Runs with PBE in VASP 6.6.1 were used to locate the biaxial strain in the (0001) plane at which the band gap of ZrSiC2 (P6_3mc) equals 0.925 eV to within 0.010 eV. All geometries come from an earlier relaxation with PBEsol. Calculations can only be done at -2.4, -1.2, 0, +1.2 and +2.4 %.

I started at 0 %, which gives 0.860 eV. The value is below the target. With a single point the direction is unknown, so I tried −1.2 % next, which gives 0.803 eV. Linearly, the last two runs point to about +1.4 %. The nearest setting is +1.2 %, and the calculation there gives 0.923 eV. The value is acceptably close to 0.925 eV, so no further runs are needed.